Tuning the volume per atom of BaO (NiAs type) by varying the biaxial strain in the (10-10) plane

This section finds the biaxial strain in the (10-10) plane that gives BaO (NiAs type) a volume per atom of 20.124 Å³, within 0.030 Å³. All runs used r2SCAN+D4 as implemented in VASP. Only -3, -2, -1 and 0 % are available as settings for the runs.

The first run, at 0 %, gives 20.367 Å³.

It is known that stretching a crystal usually gives it more volume. The result so far was too high, so the next setting was -1 %. This gave 20.144 Å³.

The search stops here, since the result matches 20.124 Å³ within the tolerance.